There are 12 crystals that contain bromine to choose from, and the target is a density of 7.638 g/cm³, within 0.200 g/cm³. Each candidate gets its own SevenNet-l3i5+D3(BJ) calculation in SevenNet 0.13.0. Each candidate comes with a known mean atomic mass, shown in the following table.

```
candidate	structure	mean atomic mass (u)
BeIBr	Ima2	71.94
BiSbBr2O2	Imma	87.09
MgHgBr4	P-4m2	90.75
GdBrO	P4/nmm	84.38
LuScBr2O2	P4mm	68.62
RbBr	rock salt	82.69
GaCuBr4	C2/m	75.48
Cs2SnPbBr3Cl3	Pm	93.78
SiH22C16Br6N2F2	P-1	16.08
Bi3SbBr4O4	I4mm	94.36
Mg2PBr	R3m	39.87
SnH22C16Br6N2F2	P-1	17.93
```

Among crystals that contain bromine, a higher mean atomic mass has mostly gone together with a higher density in earlier results, and that pattern guides the search. A calculation for BeIBr opens the search and yields 4.131 g/cm³. Since the value is below the target, Bi3SbBr4O4 follows, its mean atomic mass of 94.36 u being higher. It returns 7.666 g/cm³. This is the crystal the search was looking for, found after two runs.